Among 13 crystals that contain tantalum, we seek a density of 4.4 g/cm³, within 0.3 g/cm³. Each trial is one PET-OMat-S calculation in UPET. Each candidate's mean atomic mass is available from the start:

| candidate | mean atomic mass (u) |
|---|---|
| TiTaSi2 (Immm) | 71.2 |
| Ta2C (Fd-3m) | 124.6 |
| Ta3W2MoN6 (P3) | 90.9 |
| Ta8Co3Ni (P422) | 140.3 |
| Ti2TaPdSi4 (Pmmm) | 61.9 |
| TaV2SiC2 (P3m1) | 55.8 |
| YTaO4 (C2/c) | 55.6 |
| ZrTa4C5 (C2/m) | 87.5 |
| TiTa2NbCo8 (P3m1) | 81.2 |
| TaMo2 (Fmmm) | 124.3 |
| TaNbN2 (Pmm2) | 75.5 |
| TiTaVN3 (Imm2) | 53.6 |
| TaVO5 (Cmcm) | 44.6 |

For crystals that contain tantalum, earlier results show that those with a higher mean atomic mass mostly have a higher density, so the choice follows mean atomic mass.

1. Candidate 1 is TaV2SiC2, which gives 8.1 g/cm³.
2. To bring the value down, we choose a lower mean atomic mass. TiTaVN3 has 53.6 u and gives 9.1 g/cm³.
3. The result for TiTaVN3 moved away from the target, against the rule of thumb, so mean atomic mass is not all that counts. The search goes on. To bring the value down, we choose a lower mean atomic mass. TaVO5 has 44.6 u and gives 4.4 g/cm³.

Its value matches 4.4 g/cm³ within the tolerance, so this is the crystal looked for.